The aim is the pressure at which the change in volume per atom of TaPbSe2 (P-6m2) comes to -3.983 %, within 0.200 %. The runs use PBEsol in VASP. The accessible settings are limited to 1, 2, 3 and 4 GPa.

The search starts at 2 GPa, which gives -2.708 %.

This is too high, and a single run does not show which way to go. A second run at 1 GPa gives -1.408 %.

The linear estimate from the last two runs is about 3.0 GPa. The closest setting available is 3 GPa, which gives -3.913 %.

The value falls within the tolerance, and no further runs are needed.